Searching crystals of space group R-3m that contain tantalum for a target formation energy

The search covers 8 crystals of space group R-3m that contain tantalum. The goal is a formation energy within 0.020 eV/atom of 0.123 eV/atom, computed with PET-OMat-S in UPET 0.3.1 for one candidate after another.

Known mean nearest-neighbour distances from earlier calculations, one per candidate:

```json
[
  {"candidate": "LaTaP2Cl2", "mean nearest-neighbour distance (Å)": 2.61},
  {"candidate": "HfTaC2", "mean nearest-neighbour distance (Å)": 2.26},
  {"candidate": "Zr2Ta3", "mean nearest-neighbour distance (Å)": 2.91},
  {"candidate": "Ta2Re3", "mean nearest-neighbour distance (Å)": 2.74},
  {"candidate": "TaNiSi4", "mean nearest-neighbour distance (Å)": 2.37},
  {"candidate": "TaVB2", "mean nearest-neighbour distance (Å)": 2.20},
  {"candidate": "TaNbC2", "mean nearest-neighbour distance (Å)": 2.24},
  {"candidate": "Ta5Al2C3", "mean nearest-neighbour distance (Å)": 2.32}
]
```

Among crystals of space group R-3m that contain tantalum, a larger mean nearest-neighbour distance has mostly gone with a higher formation energy in earlier results, and the search uses this. We begin with TaVB2. Its formation energy comes out as −0.514 eV/atom. The last result is below the target, so Ta2Re3 follows, whose mean nearest-neighbour distance of 2.74 Å is larger. It yields −0.192 eV/atom. This is too low, so the next candidate has a larger mean nearest-neighbour distance: Zr2Ta3, at 2.91 Å. It gives 0.130 eV/atom. With this result, the crystal fits the target of 0.123 eV/atom, and no further candidates are needed. The search took three runs.